Calculations with LDA in SIESTA were performed for one candidate at a time, in order to identify among 13 crystals with the rock-salt structure one whose maximum zone-centre phonon frequency without LO shift is 233.26 cm⁻¹, within 20.00 cm⁻¹. The following table gives the volume per atom of the candidates, taken from earlier calculations.

```
candidate	volume per atom (Å³)
BaS	31.188
SnSb	28.033
YS	19.928
ZnS	15.588
ZrC	12.548
HgS	19.783
HfGe	18.903
InBi	29.267
MgSe	19.998
CdTe	26.562
LiH	7.660
AlN	8.095
NbGe	17.410
```

Earlier results for crystals with the rock-salt structure show that those with a larger volume per atom mostly have a lower maximum zone-centre phonon frequency without LO shift. This relation was used to guide the choice of candidates.

The calculation for LiH, taken first, gave 666.41 cm⁻¹. The target having been exceeded, SnSb was chosen for its larger volume per atom of 28.033 Å³. Its calculation gave 86.62 cm⁻¹. Too low a result led to the choice of a crystal with a smaller volume per atom, namely MgSe (19.998 Å³), which yielded 202.28 cm⁻¹. The two most recent results, joined by a straight line, point to a volume per atom of roughly 17.846 Å³. NbGe, with 17.410 Å³, is the nearest remaining candidate, and its calculation gave 272.91 cm⁻¹. Drawing a straight line through the last two results gives a volume per atom of about 18.863 Å³. Calculation of HfGe, the nearest remaining candidate at 18.903 Å³, yielded 232.65 cm⁻¹. This crystal is thus the one that was looked for, and no further candidates were calculated.